Share of As replaced by P as a control on the mean nearest-neighbour distance of BAs (wurtzite)

We ask at which share of As replaced by P the mean nearest-neighbour distance of BAs (wurtzite) reaches 2.014 Å, within 0.003 Å, and answer this with calculations using GFN1-xTB in tblite 0.8.0. We restrict the runs to 0, 25, 50, 75 and 100 %, and no intermediate settings are computed.

Starting at 75 %, we find 1.987 Å. This is too low, and a single run does not show which way to go, so a second run follows at 25 %. It gives 2.014 Å. With this result inside the tolerance, the search concludes.